### Finding the shear strain between [1-100] and [11-20] at which GaAgO2 (R-3m) reaches a target band gap

We determine at what shear strain between [1-100] and [11-20] the band gap of GaAgO2 (R-3m) comes to 0.55 eV within a tolerance of 0.01 eV. The calculations are carried out with PBEsol in ABINIT. The setup permits computations at 0, +2.25, +4.5 and +6.75 %, and no further settings are included in the series.

The first run, at 0 %, gives 0.64 eV. The extreme setting used in the first run produced a value that was too high, which leaves only one side of the range open. The run with +2.25 % follows and gives 0.61 eV. A linear estimate based on the two latest runs puts the target near +6.7 %. Running at +6.75 %, the nearest available setting, we obtain 0.55 eV. This lies within the tolerance around the target of 0.55 eV, so the search ends here after three runs.